Among 9 sheets that contain germanium, we look for one whose energy above the bulk comes to 0.49 J/m², with a tolerance of 0.01 J/m². We compute the energy above the bulk candidate by candidate, using PET-OMat-S+D3(BJ) in UPET 0.3.1. From earlier calculations, I already know the mean nearest-neighbour distance of every candidate:

| candidate | form | mean nearest-neighbour distance (Å) |
|---|---|---|
| GeSnBi4Te8 | single layer | 3.0078 |
| GeSnSb4Te8 | single layer | 2.9666 |
| GeSnS4 | 2 layers | 2.4596 |
| GeAsSe | 3 layers | 2.4154 |
| GeS2 | single layer | 2.2457 |
| TiGeTe6 | single layer | 2.7919 |
| GeSn3Se8 | single layer | 2.6525 |
| Ga3TlGe4Te4 | single layer | 2.5513 |
| GeSnSe2S2 | 3 layers | 2.5274 |

To choose the next candidate, I rely on earlier results for sheets that contain germanium: those with a larger mean nearest-neighbour distance mostly have a higher energy above the bulk. The search opens with GeAsSe, which gives 0.33 J/m². This is below the target, so we pick a crystal with a larger mean nearest-neighbour distance next: GeSnBi4Te8, with a mean nearest-neighbour distance of 3.0078 Å. It gives 0.49 J/m². The result falls within the tolerance, so this is the crystal the search is after.